This search targets a volume per atom of 10.545 Å³ (within 0.010 Å³) for Zr2HfTi3N6 (C2/m), varying the biaxial strain in the (001) plane. All runs use PBEsol in VASP. Runs can be performed at -1.5, -1, -0.5 and 0 %, but not at any intermediate setting.

Starting at 0 %, we obtain 10.623 Å³. The value we have is too high, and stretching a crystal usually gives it more volume. This places the next run at -0.5 %, which returns 10.549 Å³. That result meets the target of 10.545 Å³ within the tolerance, and we stop after two runs.